Which of 9 indium-doped crystals has a substitution energy of 1.360 eV, within 0.200 eV? We calculate the substitution energy for one candidate at a time. Each run uses r2SCAN+D4 in the unnamed code. The table below lists the change in volume per atom of each candidate from earlier calculations.

```
candidate   crystal structure                      defect  change in volume (%)
Cs2TeCl6                Fm-3m  In-doped, cell of 36 atoms                 -1.48
Zn7TeSe2S4                R3m  In-doped, cell of 42 atoms                  2.06
ZnSiN2                 Pna2_1  In-doped, cell of 32 atoms                  3.06
Zn3Cd2Se4S                R3m  In-doped, cell of 40 atoms                  0.96
SiS2                    I-42d  In-doped, cell of 48 atoms                  1.30
LiAl                    Fd-3m  In-doped, cell of 32 atoms                  2.65
AlGaBAs3                 P3m1  In-doped, cell of 54 atoms                  0.99
SiC                    P6_3mc  In-doped, cell of 32 atoms                  3.18
Sr2Cu3O5                 Cmmm  In-doped, cell of 40 atoms                  2.04
```

We know something about indium-doped crystals from earlier results. Their change in volume per atom and substitution energy mostly rise together. So a candidate with a larger change in volume per atom likely has a higher substitution energy. We begin with In-doped Cs2TeCl6, which gives -1.559 eV. The result is below the target. The next candidate should have a larger change in volume per atom. We take In-doped Zn3Cd2Se4S, whose change in volume per atom is 0.96 %. It gives 1.242 eV. This crystal meets the tolerance. The search ends after two runs.